We want the thickness of a film with (100) faces at which Al2O3 (C2/m) has an electron affinity of 2.61 eV, with a tolerance of 0.01 eV. Each run is a PBEsol calculation in SIESTA 5.4.2. The available settings are 5.7, 11.5, 17.2 and 22.9 Å. Values between them cannot be run.

Run 1 is at 5.7 Å and gives 2.88 eV. The result of the first run, made at the edge of the range of settings, was above the target. This leaves settings on one side only. Of these, 11.5 Å is run next, with the result 2.70 eV. The last step went the right way but not far enough. The next run is further on, at 22.9 Å. It gives 2.61 eV. This meets the target: at 22.9 Å, the result is 2.61 eV.